Biaxial strain in the (0001) plane as a control on the minimum direct gap of BN (P6_3/mmc)

Using LDA in Quantum ESPRESSO, the biaxial strain in the (0001) plane is varied until the minimum direct gap of BN (P6_3/mmc) lies within 0.01 eV of 3.55 eV. Only the settings -2.25, -1.5, -0.75 and 0 % were available for the runs.

Starting at 0 %, the calculation gives 3.44 eV. Starting at the edge of the range produced a result that was too low. The search therefore continues on the one remaining side with -0.75 %, for which the calculation gives 3.50 eV.

According to a straight line through the two latest runs, the target should be met near -1.37 %. The nearest setting, -1.5 %, gives 3.55 eV. This is within the tolerance, and the search ends after three runs.